Which thickness of a film with (0001) faces gives ZnAg3 (P6_3/mmc) a mean nearest-neighbour distance of 2.8896 Å, within 0.0007 Å? This is found by calculation, with MACE-MPA-0 in MACE. The available settings are 4.6, 6.9, 9.3 and 11.6 Å, and no others.

Starting at 9.3 Å, the value comes out at 2.8765 Å. Too low. The direction is not yet known, so a second run is made at 6.9 Å. It gives 2.8817 Å. The step was in the right direction but fell short. A run at 4.6 Å gives 2.8899 Å. That is within the tolerance, so the search ends here.